Here's a search for the biaxial strain in the (001) plane at which Na2CO3 (C2/m) has a strain normal to the plane of 1.4 % (tolerance 0.3 %). All runs are MACE-MPA-0, done in MACE. Runs are limited to -2.4, -1.2, +1.2 and +2.4 %, and no other settings are available.

At +1.2 %, the first calculation comes out at -1.4 %. The current value is too low, and a crystal that is stretched in a plane usually gets thinner across it. That makes -2.4 % the sensible next step. It gave 3.1 %. Drawing a straight line through the last two results puts the target at roughly -1.0 %. The closest available setting, -1.2 %, gives 1.4 %. Good enough, as it's inside the tolerance, and the search ends there.